Sought: the thickness of a film with (001) faces at which ZrC (rock salt) has a surface energy of 1.798 J/m², within 0.002 J/m². Calculations with PBEsol in VASP. Calculations can be run at 4.7, 9.3, 14 and 18.7 Å and at no other settings.

Run 1 at 9.3 Å: 1.835 J/m².

Too high. One run does not show which way to go, so a second run at 18.7 Å: 1.794 J/m².

The runs at 9.3 Å and 18.7 Å bracket the target. Next, 14 Å between them, giving 1.799 J/m².

The search is complete after three runs, as this result lies within tolerance.